We look for the biaxial strain in the (0001) plane that brings the minimum direct gap of Ga2SeS (P6_3mc) to 1.297 eV, with a tolerance of 0.020 eV, using PBEsol+D3(BJ) calculations in GPAW. Calculations can only be run at the following settings: -1.5, -1, -0.5 and 0 %.

We start at 0 %, which gives 1.189 eV. At the extreme setting the value is too low. With no setting further out to try, the search has to continue on the opposite side, and -0.5 % is the next candidate. Its result is 1.308 eV.

That is within the tolerance, so the search finishes after two runs. For exactly 1.297 eV, interpolation between the runs gives about -0.454 %.